### Finding the number of layers that gives AlAgCl4 (C2/m) a chosen band gap

Our task is to find the number of layers that brings the band gap of AlAgCl4 (C2/m) to 2.96 eV, within 0.01 eV. Each trial is a calculation with PBE+D3(BJ), run in Quantum ESPRESSO. Only a fixed set of settings can be run: 1, 2, 3 and 4 layers.

The search begins at 4 layers, and this run gives 2.92 eV. The opening run, at one extreme of the settings, fell short of the target. Because of this, only settings on one side are left. We try 3 layers next and obtain 2.96 eV. That is close enough to 2.96 eV, and we can stop here.